Which of these 12 crystals that contain antimony has a volume per atom of 24.45 Å³? We accept anything within 0.70 Å³ and check candidates one by one with vdW-DF3-opt1 calculations in Quantum ESPRESSO 7.5.

To guide the choice we have the mean atomic mass for all candidates, as listed here.

| candidate | mean atomic mass (u) |
|---|---|
| AlB2SbP2 (P3m1) | 38.72 |
| BiSbTeSe2 (Cm) | 123.26 |
| Sb2S3 (P-3m1) | 67.94 |
| Ag3SbO4 (P-43n) | 63.67 |
| GeSb2Te4 (I-4m2) | 118.08 |
| Ag6SbAsO8 (P23) | 60.74 |
| Ge2Sb2Te5 (P-3m1) | 114.09 |
| Sb2Se3 (P-3m1) | 96.09 |
| Cu3SbS4 (I-42m) | 55.08 |
| Sb2Te3 (P-3m1) | 125.26 |
| GeSb2Se4 (I-4m2) | 90.29 |
| GaIn6Sb7 (R3) | 115.07 |

Earlier results for crystals that contain antimony show that those with a higher mean atomic mass mostly have a larger volume per atom, and we use this to guide the choice. Our first choice is GeSb2Te4, and we get 31.27 Å³. The result exceeds the target, so a lower mean atomic mass is needed. Sb2Se3 has 96.09 u and gives 27.35 Å³. The result exceeds the target. The next choice, GeSb2Se4, has a lower mean atomic mass of 90.29 u and gives 25.82 Å³. Too high. Ag3SbO4, whose mean atomic mass is 63.67 u, is lower in mean atomic mass and gives 15.11 Å³. This is below the target. The next crystal is Sb2S3, whose mean atomic mass of 67.94 u is higher. It gives 24.47 Å³. This is the crystal we were looking for, so the search ends here.